# Screening crystals that contain nickel by elastic constant C44

The task: find one of 9 crystals that contain nickel whose elastic constant C44 is 110.14 GPa, within 3.00 GPa. We calculate candidates one by one with SevenNet-l3i5 in SevenNet.

For each candidate, earlier calculations provide the volume per atom. We list these values below.

```json
[
  {"candidate": "NiSi2", "structure": "fluorite", "volume per atom (Å³)": 13.38},
  {"candidate": "NiPtSi", "structure": "P6_3/mmc", "volume per atom (Å³)": 12.81},
  {"candidate": "Ni2AgSn2", "structure": "P3m1", "volume per atom (Å³)": 17.40},
  {"candidate": "FeNi6Pt", "structure": "P4/mmm", "volume per atom (Å³)": 11.43},
  {"candidate": "GaNi6Sn", "structure": "P-6m2", "volume per atom (Å³)": 12.21},
  {"candidate": "CoNi3W8", "structure": "Pm-3m", "volume per atom (Å³)": 16.00},
  {"candidate": "Al4NiRu", "structure": "R-3m", "volume per atom (Å³)": 16.00},
  {"candidate": "Co2NiIrSi8", "structure": "R3m", "volume per atom (Å³)": 13.56},
  {"candidate": "MnFeNi6", "structure": "P4/mmm", "volume per atom (Å³)": 11.08}
]
```

For crystals that contain nickel, earlier results link the two properties: when the volume per atom is larger, the elastic constant C44 is mostly lower. We choose candidates with this in mind.

The search begins with Al4NiRu, at an elastic constant C44 of 19.78 GPa. The value falls short. We choose MnFeNi6, whose volume per atom of 11.08 Å³ is smaller. The calculation yields 109.21 GPa. This crystal meets the target. No further calculation is needed.